We determine the pressure at which the minimum direct gap of C11F7 (C2/m) reaches 2.12 eV to within 0.01 eV, using optPBE-vdW calculations in VASP. Runs are available exclusively at 0, 2, 4 and 8 GPa, and no intermediate settings were examined.

A first run is performed at 0 GPa and gives 2.19 eV.

With the extreme setting yielding an excessive value in the first run, the remaining candidates all lie on a single side. The subsequent calculation at 4 GPa returns 2.12 eV. As this matches 2.12 eV within the tolerance, the procedure is complete after two runs.